**Tuning the median optical transition energy of KHS (Pmc2_1) by share of K replaced by Na**

Target: median optical transition energy of KHS (Pmc2_1) equal to 10.73 eV, within 0.04 eV. The share of K replaced by Na needed is found from PBEsol (shifted to the DD-r2SCANH gap) calculations in VASP. No settings other than 0, 25, 75 and 100 % can be run.

Run 1, at 25 %: 11.26 eV. The value is above the target. A second run at 100 % is made to find the direction and gives 10.61 eV. A straight line through the last two runs reaches the target at about 86 %. The nearest available setting, 75 %, gives 10.72 eV. This meets the target of 10.73 eV within the tolerance. No further runs were made.